I want to find the biaxial strain in the (0001) plane at which the phonon-limited electron mobility at 300 K of AlGa2N3 (P3m1) reaches 1324.41 cm²/(V s), within 8.00 cm²/(V s), using PBEsol calculations in Quantum ESPRESSO. The mobility also draws on other calculations: HSE06 bands from VASP, and GGA electron–phonon couplings from Quantum ESPRESSO. The settings open to me are 0, +1, +2 and +3 %, and nothing else.

I started at +2 % and got 1476.26 cm²/(V s). Too high. With a single point I cannot tell the direction, so I tried +1 % as well and got 1408.20 cm²/(V s). The last two runs, joined by a straight line, point to about -0.2 %. The closest I can take is 0 %, which gives 1324.92 cm²/(V s). That matches 1324.41 cm²/(V s) within tolerance. Done.